Which of the crystals of three elements has the desired band gap?

Among 12 crystals of three elements, the search is for a crystal with a band gap of 2.82 eV, allowing 0.10 eV. Each candidate's band gap is computed in turn with RPBE in Quantum ESPRESSO 7.5. Before these calculations, the structures were relaxed with a different method, PBE.

For each candidate, the mean atomic mass is available in advance, as shown here.

```
candidate,mean atomic mass (u)
InPS4 (I-4),45.7
HfTiB4 (Immm),44.9
Sc3GaO6 (R-3),30.1
Hf2Ti3N5 (R-3m),57.1
K2PtF6 (P-3m1),43.0
Al4As3P (P-43m),45.5
AlCo2Ni (P-6m2),50.9
SnSiO4 (Cc),35.1
La2AsN (P4/mmm),91.7
Al5GaN6 (R32),24.1
LiBC5 (Amm2),11.1
LaSbO4 (Cmc2_1),54.1
```

For crystals of three elements, earlier work suggests a general tendency: where the mean atomic mass is higher, the band gap is mostly smaller. The search makes use of this.

For LaSbO4, the first crystal examined, the result is 2.15 eV. The result falls short of the target, and the search turns to a lower mean atomic mass. The choice is Al4As3P, at 45.5 u, which yields 1.47 eV. The outcome for Al4As3P runs against the rule of thumb and takes the value away from the target. Other factors besides the mean atomic mass must play a part, and the search continues. With the value below the target, Sc3GaO6 is chosen for its lower mean atomic mass of 30.1 u. Its result is 4.21 eV. Linear estimation gives a mean atomic mass of about 37.9 u for the target. Among the candidates left, SnSiO4 lies nearest at 35.1 u, and its result is 2.91 eV. The result identifies this crystal as the one sought, which concludes the search.